Adjusting pressure to reach a set volume per atom for Si3GeO8 (P-4m2)

At which pressure does the volume per atom of Si3GeO8 (P-4m2) come to 18.08 Å³, within 0.08 Å³? This is determined by calculations with PBE in VASP. Only 0, 3, 6 and 9 GPa are available as settings for the runs.

The initial calculation is made at 0 GPa and returns 18.23 Å³. Status: the value is too high. It is known that pressure lowers the volume per atom. Setting 3 GPa lies on the side this indicates, and its result is 17.84 Å³. Between 0 GPa and 3 GPa there is no further setting to try, and the target of 18.08 Å³ sits between their results without either being close enough. The nearest value is 18.23 Å³, from 0 GPa. Interpolation between the two points puts the target at about 1.2 GPa.